Calculations with HSE06@PBE, carried out in GPAW 26.7.0, are used to find the biaxial strain in its plane at which HfSeS (single layer) has a band gap of 1.913 eV, to within 0.020 eV. The crystal structures had previously been relaxed with PBEsol. At settings other than 0, +0.8, +1.6 and +2.4 %, no runs could be done.

Starting at +0.8 %, one obtains 1.698 eV. The result falls short of the target, and one run alone does not show which way the setting should change. A second run at +1.6 % gives 1.812 eV. A linear estimate from the last two results places the target near +2.31 %. The run is made at +2.4 %, the closest available setting, and yields 1.921 eV. This lies within the tolerance, and the search ends after three runs.